The task is to find, among 12 crystals of space group P3m1, a crystal whose band gap is 1.7 eV to within 0.1 eV. Candidates are computed one by one with r2SCAN0 in VASP. The crystal structures had been relaxed beforehand with a different method, r2SCAN. The mean atomic mass is already known for every candidate and is listed below.

| candidate | mean atomic mass (u) |
|---|---|
| ZrSiC2 | 35.83 |
| AlGa2Sb3 | 88.62 |
| AlGa2P3 | 43.23 |
| Ga6Sb2AsP3 | 69.14 |
| AlGaInSb3 | 96.13 |
| Hg3Te2S | 148.17 |
| AlGaBN3 | 24.92 |
| HfSiC2 | 57.65 |
| Ga5InN6 | 45.62 |
| ScIn2N3 | 52.77 |
| GaIn2N3 | 56.90 |
| MgCd2O3 | 49.52 |

The choice is guided by what earlier results show for crystals of space group P3m1, namely that a higher mean atomic mass mostly comes with a smaller band gap. We start with Hg3Te2S, whose band gap comes out as 0.7 eV. The result lies below the target. We therefore move to AlGa2Sb3, with a lower mean atomic mass of 88.62 u, and obtain 1.7 eV. So this crystal is the answer, matching 1.7 eV closely enough.